Which strain along [110] under uniaxial stress gives AlNi (CsCl type) the density I wanted

The question is at which strain along [110] under uniaxial stress the density of AlNi (CsCl type) reaches 6.15 g/cm³, within 0.01 g/cm³. I answered it with mBEEF calculations in VASP. My runs are limited to -2, -1, 0, +1 and +2 %, with nothing in between.

At 0 % the first calculation gives 6.12 g/cm³.

The current value is too low. I went to −1 % because stretching a crystal usually lowers its density, and that run returned 6.15 g/cm³. That is within the tolerance, so I stopped there.